For Zr3Mo3Si2 (R32), the aim is to locate the biaxial strain in the (0001) plane at which the volume per atom equals 16.952 Å³ within 0.040 Å³. The runs below were done with PBEsol in VASP. For this question the available runs cover -2, -1, 0, +1 and +2 % only.

The search begins at 0 %, where the result is 16.609 Å³. The value so far is too low, and since stretching a crystal usually gives it more volume, the next setting to try is +1 %, which gives 16.790 Å³. A linear estimate from the last two results puts the target near +1.9 %, so the next run is at +2 %, the closest setting available, and gives 16.974 Å³. This meets the target of 16.952 Å³ within the tolerance, and the search is complete.

The runs described above are listed in the table below in the order in which they were made.

```
strain (%)  volume per atom (Å³)
0                         16.609
1                         16.790
2                         16.974
```